We seek, among 14 crystals of space group I-4m2, a crystal whose elastic constant C44 equals 45.1 GPa to within 4.0 GPa, calculating the elastic constant C44 of each candidate in turn with the unnamed code using PBEsol.

The mean nearest-neighbour distance of each candidate is known from earlier calculations and is listed in the following table.

```
candidate   mean nearest-neighbour distance (Å)
Mg2Cd3Se5                                 2.596
TiTaNb2C4                                 2.185
AlGa2P3                                   2.359
Al3SbAs2                                  2.505
Hf2TiSiO8                                 1.780
Ga2InSb3                                  2.685
NbWO4                                     1.987
Ga3In2Sb5                                 2.693
GaIn2Sb3                                  2.745
Hf4CN2                                    2.224
TiAl2Ag                                   2.748
In2CuBiSe2                                2.585
AlGa4Sb5                                  2.649
Al5As2P3                                  2.398
```

Earlier results for crystals of space group I-4m2 show that those with a larger mean nearest-neighbour distance mostly have a lower elastic constant C44, and this trend guided the choice of candidates.

Calculated first, Hf4CN2 has an elastic constant C44 of 120.5 GPa. Too high a result leads next to GaIn2Sb3, whose mean nearest-neighbour distance of 2.745 Å is larger, and the calculation gives 29.6 GPa. Joining the last two results by a straight line suggests a mean nearest-neighbour distance near 2.656 Å. The nearest remaining candidate is AlGa4Sb5, with 2.649 Å, for which the result is 38.8 GPa. A straight line through the last two results puts the target at a mean nearest-neighbour distance of about 2.583 Å. Of the remaining candidates, In2CuBiSe2 comes nearest with 2.585 Å, and it gives 17.4 GPa. Against expectation, In2CuBiSe2 takes the search further from the target, showing that the mean nearest-neighbour distance does not account for everything. Because the last value is too low, Al5As2P3 is chosen next for its smaller mean nearest-neighbour distance of 2.398 Å, yielding 55.8 GPa. A straight line through the last two points indicates a mean nearest-neighbour distance of about 2.450 Å, and Al3SbAs2, whose mean nearest-neighbour distance of 2.505 Å is the nearest among the rest, returns 44.7 GPa. This crystal is therefore the one that was sought, and the search ended there.